I search for the biaxial strain in the (0001) plane that gives FeNiPt (P3m1) a maximum atomic spin moment of 2.820 μB, within 0.005 μB. The runs use PW91 in VASP. The available runs cover -2, -1, 0, +1 and +2 %, with nothing in between.

The first result, at 0 %, is 2.804 μB.

That falls short of the target, but one run alone does not show which way to go. At +2 % I get 2.843 μB.

The linear estimate from the last two runs puts the target at about +0.8 %. At +1 %, the closest setting I can use, the value is 2.823 μB.

This lies within the tolerance, so I stop the search.